**Electronic permittivity of ThCN (C2/m) versus biaxial strain in the (100) plane: search for a target value**

Runs with PBEsol in the unnamed code determine at which biaxial strain in the (100) plane the electronic permittivity of ThCN (C2/m) comes to 7.592, within 0.010. Calculations are available only at -2, -1, 0 and +2 %.

A first run at 0 % gives 7.543. The value is too low. With a single run the direction is unclear, so a second run is made at −2 %. It gives 7.696. By linear estimate from the last two runs, the target lies at about −0.6 %. The run at −1 %, the nearest setting available, gives 7.595. This is within tolerance of the target, 7.592, and the search ends after three runs.